Uniaxial stress of ZnNiCu2 (P4/mmm) as a function of strain along [001] under uniaxial stress

For ZnNiCu2 (P4/mmm), the uniaxial stress depends on strain along [001] under uniaxial stress. Which value gives 3.9 GPa, within 0.4 GPa? r2SCAN calculations in the unnamed plane-wave code decide. The choice of settings is fixed. Calculations can be done at -3, -1.5, +1.5 and +3 %, and at no other values.

First try: +1.5 %. This gives 1.9 GPa. We know that more stretching needs more tensile stress. The current value is too low. This points to +3 % as the next setting. The result is 3.7 GPa. Close enough. The target of 3.9 GPa is reached, and the search ends after two runs.